**Biaxial strain in the (0001) plane and the maximum zone-centre phonon frequency without LO shift of MgSiN2 (P3m1)**

Calculations with PBE in Quantum ESPRESSO 7.5 are used to identify the biaxial strain in the (0001) plane that brings the maximum zone-centre phonon frequency without LO shift of MgSiN2 (P3m1) to 1018 cm⁻¹, within 1 cm⁻¹. Results can be obtained at 0, +0.5, +1 and +1.5 %, and at no other settings.

The starting point is 0 %, which gives 1026 cm⁻¹. The search began at the edge of the range of settings, where the computed value proved too high. All remaining candidates lie on a single side, and among them +0.5 % is examined next, with a result of 1021 cm⁻¹. Drawing a straight line through the two most recent runs gives an estimate of about +0.80 %. Of the available settings, +1 % lies nearest, and the run there gives 1016 cm⁻¹. Between the neighbouring settings +0.5 % and +1 % the computed value passes through the target of 1018 cm⁻¹, but neither calculation comes within the tolerance. The best available result is that of +1 %, at 1016 cm⁻¹, while a linear estimate between the two places the target near +0.80 %.

The following table summarizes all runs in the order in which they were performed.

| strain (%) | max. phonon at Γ, no LO shift (cm⁻¹) |
|---|---|
| 0 | 1026 |
| 0.5 | 1021 |
| 1 | 1016 |